The strain along [100] under uniaxial stress at which the volume per atom of VW2Si6 (Immm) reaches 13.150 Å³, within 0.007 Å³, was sought by calculations at the PBEsol level with GPAW 26.7.0. For this search, computations are limited to the settings -0.8, 0, +0.8 and +1.6 %.

The search was started at +0.8 %. The result was 13.200 Å³. So far the result is too high. It is known that stretching a crystal usually gives it more volume. Accordingly, 0 % is chosen as the next setting, and 13.153 Å³ is obtained. The target of 13.150 Å³ is thus met within the tolerance, and the search is ended after two runs.